Matching a target mean nearest-neighbour distance in Ti5TlSe8 (C2/m) by varying the pressure

Which pressure gives Ti5TlSe8 (C2/m) a mean nearest-neighbour distance of 2.5870 Å, within 0.0020 Å? To find out, we ran PBE calculations in the unnamed code at several settings. The calculations are restricted to the following settings: 0, 1, 2 and 3 GPa.

At 2 GPa, the starting point, the result is 2.5899 Å. With the value too high, the choice of the next setting follows from the fact that pressure usually brings the atoms closer together. Accordingly, 3 GPa is tried next, and it yields 2.5821 Å. No available setting meets the tolerance. The neighbouring settings 2 GPa and 3 GPa give results on either side of the target of 2.5870 Å, but neither is close enough. The closer of the two is 2 GPa, at 2.5899 Å. A straight line between the two results reaches the target at about 2.4 GPa.